# Search over biaxial strain in the (001) plane for a target minimum direct gap in YPtSb (half-Heusler)

The aim here is to find the biaxial strain in the (001) plane at which the minimum direct gap of YPtSb (half-Heusler) reaches 1.119 eV within 0.010 eV, using HSE06 calculations in VASP 6.6.1. The calculations start from structures that had already been relaxed with PBEsol. Runs are available at -2, -1, 0, +1 and +2 % and at no other settings, which means the setting in question can only be one of these.

The first run, at 0 %, gives 1.019 eV. As the result is too low and the direction of change is not yet known, the next run is placed at +2 %, which yields 0.688 eV. Drawing a straight line through the two most recent points puts the target at roughly -0.6 %, and the run at -1 %, the nearest available setting, yields 1.081 eV. Continuing in the same direction, the next run at -2 % gives 1.115 eV. The result is within the tolerance of the target, which concludes the search.